I want the energy above the undeformed crystal of PbO (P4/nmm) to come to 0.8 meV/atom, within 0.2 meV/atom, and I search for the uniaxial strain along x that achieves this with PBEsol calculations in the unnamed code. I can only run the calculations at -3, -2.4, -1.8 and -1.2 %, so the answer must be picked from these settings.

My first run, at -1.8 %, gives 1.6 meV/atom. The current result is too high. I use the fact that the energy rises as the crystal is deformed further to choose the side, and run -1.2 %. The result is 0.7 meV/atom. The result lies within the tolerance, so I am done after two runs.